# Matching a target ionisation energy within films that contain scandium

We search 10 films that contain scandium for an ionisation energy of 4.547 eV within 0.100 eV, computing one candidate at a time with PBEsol in the unnamed plane-wave code.

We start from known values. The next table gives the band gap of each candidate from earlier work.

| candidate | crystal structure | film | band gap (eV) |
|---|---|---|---|
| La2ScInO6(010) | P2_1/c | 5.9 Å | 2.784 |
| ScAlIn2N4(010) | Cm | 6.8 Å | 1.401 |
| Sc4AlN5(010) | Immm | 4.4 Å | 0.726 |
| ScGaO3(11-20) | R3c | 10.3 Å | 3.167 |
| Sc3In2N5(110) | C2/m | 9.1 Å | 0.744 |
| Y2ScInN4(010) | C2/m | 5.0 Å | 0.147 |
| ScZrTaO6(100) | P4_2nm | 9.6 Å | 3.561 |
| NaLi2Sc3N3Cl3(010) | Cm | 5.0 Å | 2.122 |
| ScGa2InO6(100) | – | 13 Å, Sc at the surface | 2.381 |
| ScTaO4(100) | Cmmm | 6.7 Å | 1.357 |

Past results for films that contain scandium guide the search. In these crystals a larger band gap mostly means a higher ionisation energy. You start with ScZrTaO6(100), which gives 7.728 eV. That is too high, so the next candidate has a smaller band gap: Sc3In2N5(110), with 0.744 eV. It gives 4.032 eV. From a linear estimate, the target sits at a band gap of about 1.137 eV. ScTaO4(100), with 1.357 eV, is the nearest candidate left and gives 7.006 eV. The search ends here without a match. The results so far and the rule that guides the search place the band gap of the wanted crystal between 0.744 eV and 1.357 eV, but none of the untried candidates lies in that range. The closest result is that of Sc3In2N5(110), at 4.032 eV.